The aim is to find the strain along [11-20] under uniaxial stress at which SrMg2Bi2 (P-3m1) has a volume per atom of 29.442 Å³, to within 0.030 Å³. Runs are made with PET-OMAD-S+D3(BJ) in UPET. Only the following settings can be run: -2.4, -1.2, 0, +1.2 and +2.4 %.

The first run, at 0 %, gives 29.676 Å³. The value so far is too high. Since stretching a crystal usually gives it more volume, the next setting should lie on the side that corrects this, so the next run uses −1.2 %. It gives 29.525 Å³. Drawing a straight line through the last two points puts the target near −1.9 %. We run at −2.4 %, the closest setting, and get 29.390 Å³. No available setting meets the tolerance. The target 29.442 Å³ falls between the results of the neighbouring settings −2.4 % and −1.2 %. Of these, −2.4 % comes closest, at 29.390 Å³. Drawing a straight line between the two results, the target would be reached at about −1.9 %.